The aim was to find the strain along [001] under uniaxial stress at which the volume per atom of Ta3Nb3C4N2 (Pm) reached 12.242 Å³ within 0.010 Å³. This was determined from PBE calculations in VASP. The grid of settings comprised 0, +1.5, +3 and +4.5 % only.

At 0 %, the initial calculation yielded 12.024 Å³. Because stretching a crystal usually gives it more volume, and the result up to that point was too low, +1.5 % was chosen next. It gave 12.098 Å³. The straight line through the previous two runs crossed the target at about +4.4 %. At +4.5 %, the setting nearest to this, the value was 12.246 Å³. This agreed with the target of 12.242 Å³ within the tolerance, and no more runs were needed after three runs.